I searched 13 films that contain germanium for a work function of 4.18 eV, with a tolerance of 0.02 eV, calculating one candidate at a time with PBE in the unnamed code. Here is the mean nearest-neighbour distance for each candidate, taken from earlier calculations:

| candidate | crystal structure | film | mean nearest-neighbour distance (Å) |
|---|---|---|---|
| Ti3CoPd2Ge3(010) | Amm2 | 11.5 Å | 2.5144 |
| TaNi4Si2Ge(010) | – | 12 Å, Ta at the surface | 2.3370 |
| NiPtGe2(010) | Pmn2_1 | 11.2 Å | 2.4484 |
| Ti2NiIrGe2(100) | Pmn2_1 | 7.7 Å | 2.4446 |
| Ti2SiGe(110) | P2/m | 6.8 Å | 2.5903 |
| SiGe6C(11-20) | P3m1 | 5.8 Å | 2.2517 |
| Si3Ge2Sn2C3(11-20) | R3m | 5.4 Å | 1.9934 |
| Ge2PbC(11-20) | P-6m2 | 3.9 Å | 2.1145 |
| Al3Ge2(0001) | – | 12 Å, Ge at the surface | 2.8403 |
| W2Si3Ge(010) | Amm2 | 6.9 Å | 2.5433 |
| Si3GeC2(100) | I-4m2 | 9.8 Å | 1.9656 |
| CoNiGe2(010) | Pmn2_1 | 16.0 Å | 2.3546 |
| Ni2SiGe(001) | P2_1/m | 11.5 Å | 2.3121 |

In earlier results for films that contain germanium, the ones with a larger mean nearest-neighbour distance mostly had a smaller work function, which is what I used here.

I started with Si3Ge2Sn2C3(11-20), which gives 4.72 eV. This is too high, so a crystal with a larger mean nearest-neighbour distance is next: Ti2SiGe(110), with 2.5903 Å. It gives 4.25 eV. With the value too high, the next candidate is Al3Ge2(0001), with a larger mean nearest-neighbour distance (2.8403 Å). It yields 4.17 eV. So Al3Ge2(0001), at 4.17 eV, meets the target of 4.18 eV after three runs.